The search covers 13 films that contain tellurium, with the aim of finding an electron affinity of 4.14 eV (tolerance 0.04 eV). Candidates were calculated one after another with r2SCAN in VASP 6.6.1. Structural relaxation was carried out beforehand with PBE.

Values of the band gap from earlier calculations are collected below for all candidates.

```
candidate           crystal structure                     film  band gap (eV)
Cd5Te4S(11-20)                    R3m                    6.9 Å            1.8
AgInTe2(110)                    I-42d                    7.0 Å            1.3
Pb5TeS4(010)                     C2/m                    6.5 Å            0.4
Pb2TeS(11-20)                    R-3m                    8.9 Å            1.5
Sn3Te2Se(11-20)                 P-3m1                    8.9 Å            0.8
Ge2SnTe3(010)                      Cm                    6.5 Å            0.6
Mg2Zn8Te5S5(11-20)                  –   8 Å, Te at the surface            2.8
CdTe(110)                           –  12 Å, Te at the surface            1.6
Ge3TeSeS(010)                      Cm                    8.0 Å            0.9
Si5Te2S8(110)                       –  10 Å, Te at the surface            1.9
Na2Ag4Te3(110)                      –   8 Å, Ag at the surface            0.6
Cd3TeSeS(100)                    Imm2                    6.6 Å            1.6
Cd3Hg2Te4Se(100)                I-4m2                    9.3 Å            1.2
```

For films that contain tellurium, earlier results indicate that the electron affinity tends to be smaller when the band gap is larger. This was used to select the next candidate.

The search starts with Mg2Zn8Te5S5(11-20), which gives 3.10 eV.

The value lies below the target. Cd3Hg2Te4Se(100), whose band gap is smaller at 1.2 eV, was calculated next and gives 4.23 eV.

The linear estimate from the last two results is a band gap of about 1.3 eV. The closest remaining candidate is AgInTe2(110), with 1.3 eV, and it yields 4.13 eV.

This crystal is the one sought, and the search ends after three runs.